The strain along [001] under uniaxial stress that gives CoNiSi4 (P4/mmm) a chosen volume per atom

Runs with PBE in VASP determine the strain along [001] under uniaxial stress at which CoNiSi4 (P4/mmm) has a volume per atom of 12.937 Å³, within 0.006 Å³. Runs are possible at -2, -1, 0, +1 and +2 % only.

Starting at 0 %, the calculation gives 12.997 Å³.

So far the result is too high, and stretching a crystal usually gives it more volume. The next run therefore uses -2 % and yields 12.940 Å³. This lies within the tolerance, so the search stops here.